**Which of the crystals of space group I4/mmm has the wanted density**

This search looks among 9 crystals of space group I4/mmm for one with a density of 12.5 g/cm³, within 0.2 g/cm³. Candidates are calculated one by one with PBE in VASP. The mean atomic mass is known for all candidates. It is listed below.

```
candidate  mean atomic mass (u)
Al10CuPt4                  74.2
YAu2                      160.9
AlNi2Cu2                   54.3
LiAl3                      22.0
CsMn2B2                    52.9
Ti2Cd                      69.4
Ti2NbN3                    38.4
Co3Cu                      60.1
TiAl2Ir                    73.5
```

Earlier results for crystals of space group I4/mmm show a trend. Those with a higher mean atomic mass mostly have a higher density. We use this to guide the choice. First, Ti2Cd is calculated. The result is 6.2 g/cm³. This is under the target. Next is YAu2, with a higher mean atomic mass of 160.9 u. The result is 12.6 g/cm³. This matches the target of 12.5 g/cm³. The search stops with this crystal.